# Tuning the c-axis lattice thermal conductivity at 300 K of Al2BP3 (P3m1) through the biaxial strain in the (0001) plane

The aim of this part of the work was to locate the biaxial strain in the (0001) plane for which the c-axis lattice thermal conductivity at 300 K of Al2BP3 (P3m1) equals 32.3 W/(m K) within a tolerance of 0.2 W/(m K). The calculations were carried out with PBEsol in VASP. Since runs are possible only at -2.4, -1.6, -0.8 and 0 %, the answer is restricted to these values.

Starting at 0 %, we obtain 28.3 W/(m K). The opening run used an extreme setting and fell short of the target. This left settings on only one side to test, so -0.8 % was tried next and yielded 30.7 W/(m K). From a linear estimate through the previous two runs, the target should lie at about -1.33 %. The closest setting that can be used is -1.6 %, and it gives 32.2 W/(m K). This is close enough to the target of 32.3 W/(m K) to fall within the tolerance, which ended the search.